We want the band gap of PtSeS (P-3m1) at 0.28 eV, within 0.02 eV. Calculations with LDA in GPAW tell us which number of layers achieves this. The structures come from an earlier relaxation with r2SCAN+D3(BJ). We restrict the search to 1, 2, 3 and 4 layers, since these are the only settings at which a run is possible.

Our first setting is 3 layers. It gives 0.34 eV.

The value lies above the target. A single run gives no direction, so we add a second run at 2 layers, which gives 0.88 eV.

The change goes the wrong way. On the other side, at 4 layers, we find 0.28 eV.

The result matches 0.28 eV within the tolerance, which ends the search.

For reference, the table sets out all the runs so far, from first to last.

```
layers	band gap (eV)
3	0.34
2	0.88
4	0.28
```